We want to find the share of Cd replaced by Mg at which CdS (zinc blende) has a mean nearest-neighbour distance of 2.478 Å, allowing a tolerance of 0.005 Å. The calculations use PET-OMat-S in UPET. We were able to run the calculations at 0, 25, 50, 75 and 100 %, and at no other settings.

At 25 %, the starting point, the result is 2.511 Å. This is too high, and a single run does not show which way to go. A second run at 50 % gives 2.496 Å.

Based on a linear estimate through the last two runs, the target should lie at about 80 %. At 75 %, the nearest available setting, the result is 2.481 Å. This lies within the tolerance, which completes the search.